A target degree of spin polarisation near the Fermi level among crystals that contain cobalt

We're looking among 9 crystals that contain cobalt for one with a degree of spin polarisation near the Fermi level of 57 %, give or take 2 %. Each candidate is calculated with PBE+rVV10L in VASP, one after the other. We took the structures as relaxed with PBE and then ran the calculations on them. The mean atomic mass of every candidate is known in advance, so here it is.

```
candidate    structure  mean atomic mass (u)
Fe3CoB2           Fmm2                 41.35
FeCoPt            Imm2                103.29
FeCo              Cmmm                 57.39
Mn6CoIrN2        Fm-3m                 60.88
FeCoO3             R-3                 32.55
CoCu              R-3m                 61.24
FeCo              R-3m                 57.39
FeCo         CsCl type                 57.39
ScCo2      cubic Laves                 54.27
```

Earlier results for crystals that contain cobalt show that those with a higher mean atomic mass mostly have a higher degree of spin polarisation near the Fermi level. That gives us a way to choose the next candidate. First we calculate CoCu. The result is 64 %. Too high. We go to a lower mean atomic mass and take FeCo (Cmmm), whose mean atomic mass is 57.39 u. That gives 58 %. That meets the target of 57 % within the tolerance, so this crystal is the answer. The search took two runs.